For In4As3P (R3m), we search for the biaxial strain in the (0001) plane that gives a volume per atom of 28.886 Å³ within 0.090 Å³, using PBE+D3(BJ) in SIESTA. For this question, the data set offers runs at 0, +1.5, +3 and +4.5 % and nowhere else.

We start at 0 % and obtain 28.306 Å³. Because the value is too low and stretching a crystal usually gives it more volume, the search chooses +3 % next. That run returns 29.505 Å³. Drawing a straight line through the last two results, we expect the target at about +1.5 %. The run at +1.5 %, the nearest option, yields 28.896 Å³. This lies within the tolerance, so the search stops.

The table below lists every run described above, in the order we made them.

```
strain (%)  volume per atom (Å³)
0                         28.306
3                         29.505
1.5                       28.896
```